Which of 8 films that contain nitrogen has an ionisation energy of 5.470 eV, within 0.100 eV? I worked through them one at a time with r2SCAN calculations in the unnamed plane-wave code.

Earlier calculations give the mean nearest-neighbour distance of each candidate, listed in the table below.

\begin{tabular}{lrrr}
\hline
candidate & crystal structure & film & mean nearest-neighbour distance (Å) \\
\hline
Mg2TaN3(010) & C2/m & 13.9 Å & 2.073 \\
Si3N4(0001) & P6\_3/m & 5.8 Å & 1.654 \\
Sc2InN3(10-10) & P-3m1 & 8.4 Å & 2.085 \\
Y3In2N5(11-20) & R-3m & 6.9 Å & 2.213 \\
Mg2SbN3(100) & Cmc2\_1 & 10.3 Å & 1.992 \\
SiGeN2O(100) & P2\_1 & 19.1 Å & 1.683 \\
In5P3N2(11-20) & R3m & 5.8 Å & 2.278 \\
Al5GaN6(10-10) & – & 9 Å, Al at the surface & 1.843 \\
\hline
\end{tabular}

In earlier results for films that contain nitrogen, the ones with a larger mean nearest-neighbour distance mostly had a lower ionisation energy, which is what I used here.

I began with Mg2TaN3(010). Its ionisation energy comes out at 4.660 eV.

The value is too low, so Al5GaN6(10-10) is tried next for its smaller mean nearest-neighbour distance of 1.843 Å. It gives 5.996 eV.

The straight line through the last two points hits the target around a mean nearest-neighbour distance of 1.934 Å. Mg2SbN3(100) is closest among the rest, with 1.992 Å, and gives 5.056 eV.

I'm wrapping this up after three runs without finding a suitable crystal. The results and the search rule both put the mean nearest-neighbour distance I need between 1.843 Å and 1.992 Å, with 5.470 eV as the goal. Of the remaining candidates, none lies in that interval. The best I have is Mg2SbN3(100), which came out at 5.056 eV.